# Using the biaxial strain in the (010) plane to reach a given strain normal to the plane for PtIrSiGe (Pm)

At what biaxial strain in the (010) plane does the strain normal to the plane of PtIrSiGe (Pm) reach 1.48 %, to within 0.10 %? We answer this with calculations using r2SCAN in VASP. The set of available settings is limited to -1.5, -0.75, +0.75 and +1.5 %.

We start at +1.5 %, which gives -1.45 %. The value so far is too low. Since a crystal that is stretched in a plane usually gets thinner across it, the next setting should be -0.75 %, which gives 0.72 %. A linear estimate from the last two runs puts the target at about -1.54 %. The nearest setting we can use is -1.5 %, giving 1.45 %. This result is close enough to the target, so no further runs are needed.

The table below lists every run described above, in the order in which they were carried out.

```
strain (%)  normal strain (%)
1.5                     -1.45
-0.75                    0.72
-1.5                     1.45
```